## Finding the shear strain between [0001] and [11-20] at which Cd (hcp) reaches a set electron mean free path at 300 K

Which shear strain between [0001] and [11-20] brings the electron mean free path at 300 K of Cd (hcp) to 14.73 nm, within 0.10 nm? Calculations with PBEsol, done in the unnamed plane-wave code, settle this. Runs are possible only at 0, +1.5, +3 and +4.5 %.

First run at 0 %. Result: 16.30 nm. The value from the first run is too high. That run used an extreme setting, so only one direction is left. We take +3 % next. The result is 14.73 nm. This is close enough. The search stops.